**Adjustment of strain along [110] under uniaxial stress to reach a chosen volume per atom for GaSe (I4/mcm)**

The question addressed here is at which strain along [110] under uniaxial stress the volume per atom of GaSe (I4/mcm) equals 23.44 Å³ to within 0.03 Å³. Calculations with r2SCAN in VASP 6.6.1 are used to answer it. The available runs are restricted to the settings -2.4, -1.2, 0, +1.2 and +2.4 %.

The search starts at 0 %, where the result is 23.78 Å³. The last value was too high. Because stretching a crystal usually gives it more volume, the search continued at -1.2 %, where the value is 23.62 Å³.

Drawing a straight line through the two most recent results gives about -2.5 % for the target. The run at -2.4 %, the nearest available setting, gives 23.45 Å³. The result agrees with the target of 23.44 Å³ within the tolerance, so no further run is needed.